We searched 15 lead-doped crystals for a substitution energy of 7.343 eV (within 0.300 eV). The substitution energy of each candidate was computed in turn with PBEsol in the unnamed plane-wave code. Each candidate's change in volume per atom is already available from earlier calculations, and we list these values here.

\begin{tabular}{lrrr}
\hline
candidate & crystal structure & defect & change in volume (\%) \\
\hline
In & I4/mmm & Pb-doped, cell of 27 atoms & 0.482 \\
InCuTe2 & I-42d & Pb-doped, cell of 32 atoms & 1.236 \\
Nb3Sn & Pm-3n & Pb-doped, cell of 32 atoms & 0.358 \\
Y2O3 & Ia-3 & Pb-doped, cell of 40 atoms & 0.842 \\
Pt2WMo & Pmm2 & Pb-doped, cell of 32 atoms & 1.554 \\
Sc2GaInN4 & P2\_1/m & Pb-doped, cell of 32 atoms & 3.677 \\
TiAl6Mo & C2/m & Pb-doped, cell of 48 atoms & 2.984 \\
Ca2SnO4 & Pbam & Pb-doped, cell of 28 atoms & 1.431 \\
MgGaInO4 & R3m & Pb-doped, cell of 28 atoms & 2.291 \\
Ta3NbC4 & Cmmm & Pb-doped, cell of 32 atoms & 2.477 \\
SiO2 & P4\_12\_12 & Pb-doped, cell of 24 atoms & 5.359 \\
LaBiTeO2 & I4mm & Pb-doped, cell of 25 atoms & 2.386 \\
Sc2AlInO6 & R3 & Pb-doped, cell of 40 atoms & 4.245 \\
In4Te3 & R-3m & Pb-doped, cell of 28 atoms & 1.197 \\
Ti2AlN & P6\_3/mmc & Pb-doped, cell of 32 atoms & 3.398 \\
\hline
\end{tabular}

In earlier results for lead-doped crystals, candidates with a larger change in volume per atom mostly also had a higher substitution energy, so we let the change in volume per atom steer the search. For Pb-doped Ca2SnO4, the first candidate, we obtain 2.516 eV. To bring the result up, we pick a crystal with a larger change in volume per atom, namely Pb-doped Sc2GaInN4 (3.677 %), and obtain 3.536 eV. Since the value is too low, the next candidate should have a larger change in volume per atom. We chose Pb-doped SiO2, with 5.359 %, and found 7.382 eV. This meets the target of 7.343 eV within the tolerance, so the search ends with this crystal.